### How the biaxial strain in the (100) plane sets the mean nearest-neighbour distance of TiVO4 (Cmmm)

The aim here is to find the biaxial strain in the (100) plane at which TiVO4 (Cmmm) has a mean nearest-neighbour distance of 1.962 Å, to within 0.001 Å, using PET-OMat-S in UPET 0.3.1. The choice is restricted to the settings -0.75, 0, +0.75 and +1.5 %, since runs are possible at these values only.

We start at +1.5 %, which gives 1.969 Å. So far the value is too high. Since stretching a crystal usually moves its atoms apart, the next run moves to the side that this points to, with +0.75 %, and gives 1.965 Å. From a linear estimate based on the last two runs, the target lies at about +0.19 %. Running at 0 %, the nearest available setting, yields 1.961 Å. With the result inside the tolerance around the target of 1.962 Å, the search is complete.